# Search over strain along [010] under uniaxial stress for a wanted uniaxial stress of Co4B3 (C2/c)

Here the strain along [010] under uniaxial stress is varied until the calculated uniaxial stress of Co4B3 (C2/c) lies within 0.8 GPa of 4.2 GPa. All runs use PET-OMat-S in UPET 0.3.1. Calculations are limited to a fixed set of settings, namely -3, -1.5, +1.5 and +3 %.

The search begins at -1.5 %, where the calculation gives -4.0 GPa.

The value obtained so far is too low. Because more stretching needs more tensile stress, the search moves to +1.5 %, which gives 4.3 GPa.

Since the result falls inside the tolerance, the search is complete after two runs.